The biaxial strain in the (001) plane at which Ga3InSbN3 (Cm) attains a specified volume per atom

The aim is to find the biaxial strain in the (001) plane at which Ga3InSbN3 (Cm) attains a volume per atom of 18.720 Å³ (tolerance 0.040 Å³). Calculations with PBEsol in VASP 6.6.1 are used to answer this. The runs were restricted to -2.4, -1.2, 0, +1.2 and +2.4 %, and no other settings can be evaluated.

The run at -2.4 % returns 18.086 Å³. At this stage the result is too low. It is known that stretching a crystal usually gives it more volume. The search therefore moves to -1.2 %, where the value is 18.291 Å³. A straight line through the last two runs reaches the target at about +1.3 %. The nearest available setting, +1.2 %, gives 18.731 Å³. With this result inside the tolerance, the search stops.